# Tuning the volume per atom of Cd3Ge3B2C2 (P-6m2) through the pressure

Using r2SCAN in VASP, we search for the pressure at which the volume per atom of Cd3Ge3B2C2 (P-6m2) equals 14.98 Å³ to within 0.04 Å³. The only settings at which we can run the calculation are 0, 1.5, 3, 4.5 and 6 GPa.

At 1.5 GPa, the first calculation gives a value of 15.38 Å³. To correct a value that is too high, we use the fact that pressure lowers the volume per atom. It points to 3 GPa as the next setting, for which we find 15.16 Å³.

The straight line through the two most recent runs crosses the target at about 4.2 GPa. Taking the closest available setting, 4.5 GPa, we find 14.96 Å³. That falls within the tolerance, so no further runs are needed, and the search is complete after three runs.

The table below collects all of the runs just described, listed in the order in which they were carried out.

\begin{tabular}{lr}
\hline
pressure (GPa) & volume per atom (Å³) \\
\hline
1.5 & 15.38 \\
3 & 15.16 \\
4.5 & 14.96 \\
\hline
\end{tabular}